We look for a crystal among 16 crystals that contain hafnium whose formation energy is -0.59 eV/atom, to within 0.10 eV/atom. Each candidate is calculated separately with r2SCAN, using GPAW 26.7.0. Before the search, the mean atomic mass of each candidate is available. The values are these:

| candidate | structure | mean atomic mass (u) |
|---|---|---|
| Ba3HfSn2O9 | P4/mmm | 64.79 |
| Hf3Nb3C4 | P3m1 | 86.22 |
| ZrHf5N6 | C2/m | 88.98 |
| HfTiMo2N2 | Pm | 74.38 |
| NaLaHfTiO6 | F-43m | 48.43 |
| Hf4TiNbN6 | P3m1 | 78.23 |
| Hf2TaWC4 | C2/m | 96.23 |
| Hf2Ni | I4/mcm | 138.56 |
| ZrHfSi2O8 | Imm2 | 37.82 |
| ZrHf2TiO8 | Cmmm | 52.01 |
| La4HfTi3O14 | R-3m | 50.08 |
| HfTiW2Mo2 | Imm2 | 130.99 |
| HfNi2Sb | P6_3/mmc | 104.41 |
| HfSiGe2O8 | Immm | 39.99 |
| ZrHf3Ga2 | Fmm2 | 127.69 |
| Hf3Nb5C8 | Amm2 | 68.51 |

Earlier results for crystals that contain hafnium show that those with a higher mean atomic mass mostly have a higher formation energy. This guides the choice of the next candidate.

For ZrHf5N6, the first candidate, the formation energy is -1.90 eV/atom. The value falls short of the target. A candidate with a higher mean atomic mass is ZrHf3Ga2 (127.69 u), and its result is -0.47 eV/atom. Since we are above the target, we move to a lower mean atomic mass. HfNi2Sb, at 104.41 u, gives -0.55 eV/atom. Hence this crystal is the one we set out to find, and the search ends.